### Finding the biaxial strain in the (0001) plane at which Cu2Pt (P-3m1) reaches a target volume per atom

The volume per atom of Cu2Pt (P-3m1) depends on the biaxial strain in the (0001) plane. Using revPBE in GPAW 26.7.0, we search for the setting that brings it to 13.91 Å³, within 0.01 Å³. Runs are available at 0, +0.5, +1 and +1.5 % and at no other settings.

Starting at 0 %, the value comes out as 13.75 Å³. The value obtained so far is too low. Since stretching a crystal usually gives it more volume, the next run uses +1 %, which gives 13.91 Å³. The result falls within the tolerance, and the search stops after two runs.